Calculations with MACE-MPA-0 in MACE are used to find the biaxial strain in the (001) plane at which the strain normal to the plane of La2CoCuSb4 (P-4m2) comes to -1.401 %, within 0.100 %. The choice of setting is confined to -1.5, -0.75, +0.75 and +1.5 %, as runs cannot be performed anywhere else.

A first run was made at -0.75 %, giving 0.719 %. It is known that a crystal that is stretched in a plane usually gets thinner across it. As the current value is too high, +1.5 % is chosen for the next run, and a value of -1.340 % is obtained. The value is accepted, since it falls within the tolerance of the target. The search ends after two runs.